## Search for a target elastic constant C11 among crystals of space group P3m1

The aim is to find which of 14 crystals of space group P3m1 has an elastic constant C11 of 404.9 GPa, within 10.0 GPa. The elastic constant C11 is calculated with PET-MAD-S 1.6 in UPET, one candidate at a time.

The table below lists the volume per atom of each candidate, taken from earlier calculations.

```
candidate     volume per atom (Å³)
AlGaInAs3                     24.7
Ga5BAs2N4                     13.4
Zn2Cd2HgSe5                   26.5
Ga2In2SbAsP2                  25.7
AlIn2SbAs2                    28.5
Ga3In2BSb6                    29.0
CuAgAuSn                      18.1
LiInTe2                       32.8
Al2GaBi3                      32.3
Al3SbAsP                      24.2
GaBN2                          8.6
ZnBe3Hg2Te6                   27.7
AlGa3In2P6                    22.1
WMoSiC                        12.5
```

Earlier results for crystals of space group P3m1 indicate that the volume per atom and the elastic constant C11 mostly move in opposite directions. Candidates with a larger volume per atom are therefore expected to have a lower elastic constant C11.

1. The search begins with AlGaInAs3, and the calculation gives 110.3 GPa.
2. The value falls short of the target. The next choice is GaBN2, which has a smaller volume per atom of 8.6 Å³, and the calculation gives 403.6 GPa.

Since this result is within the tolerance of the target value, the search among the candidates is complete.